To find out at which biaxial strain in the (0001) plane the density of Rb2HfCdSe4 (P-6m2) equals 4.515 g/cm³ within 0.005 g/cm³, a series of PBE runs was made in GPAW 26.7.0. Keep in mind that results exist only at -0.75, 0, +0.75 and +1.5 %.

The search begins at +0.75 %, with a result of 4.452 g/cm³.

The value so far is too low. Since stretching a crystal usually lowers its density, the next setting to try is 0 %, which gives 4.484 g/cm³.

Drawing a straight line through the last two results puts the target near -0.73 %. The nearest setting we can use is -0.75 %, with a result of 4.518 g/cm³.

That result is within the tolerance, which ends the search.